Among 11 crystals that contain zinc, which has a minimum direct gap of 1.57 eV, within 0.09 eV? To find out, we calculated the minimum direct gap of one candidate at a time with PBEsol+D3(BJ) in GPAW 26.7.0. Before these calculations, the structures were relaxed with a different method, PBEsol.

The table below lists the mean atomic mass of each candidate, which is already known.

```
candidate	mean atomic mass (u)
MgZnS2 (R3m)	38.5
ZnSnN2 (Pna2_1)	53.0
MgZn3O4 (P3m1)	35.6
MgZn2SeS2 (P3m1)	49.7
ZnGa2S4 (I-4)	47.6
ZnSe (zinc blende)	72.2
Zn4HgSe2S3 (Cm)	71.6
Zn10TeSe8S (Cm)	72.3
ZnF2 (rutile)	34.5
ZnCdSe2 (P3m1)	83.9
MgZnCdTe3 (P3m1)	97.5
```

Among crystals that contain zinc, a higher mean atomic mass mostly goes with a smaller minimum direct gap, according to earlier results. This guides which candidate to try next. The search begins with Zn4HgSe2S3. Its minimum direct gap is 0.21 eV. Since the result is too low, we moved to a lower mean atomic mass and calculated MgZnS2 (38.5 u), obtaining 2.34 eV. From the last two results, a straight line suggests a mean atomic mass of about 50.5 u. The nearest candidate still available is MgZn2SeS2, with 49.7 u, and its result is 1.72 eV. A linear estimate from the last two results places the target near a mean atomic mass of 52.4 u. The closest remaining candidate is ZnSnN2, at 53.0 u, which gives 0.21 eV. The search did not yield a suitable crystal for the target of 1.57 eV. Based on the values obtained and the rule used to choose candidates, such a crystal should have a mean atomic mass between 49.7 u and 53.0 u. There is no untried candidate in this range. The nearest value was that of MgZn2SeS2, 1.72 eV.